In this example we wanted to know at which pressure the density of LiZr2Hf (Pmm2) reached 7.0 g/cm³, within 0.1 g/cm³. We answered this with CHGNet 0.3.0 calculations in the chgnet package. We restricted ourselves to 0, 1.5, 3 and 4.5 GPa, because no calculations could be carried out at any other setting.

Our first run was at 3 GPa. It gave 7.3 g/cm³. We were too high at this stage. Since pressure raises the density, we moved to 1.5 GPa, on the side that should correct this. That run gave 7.2 g/cm³. That step was in the right direction but too short, so we continued to 0 GPa. It gave 7.0 g/cm³. That result fell within the tolerance of the target, and we ended the search after three runs.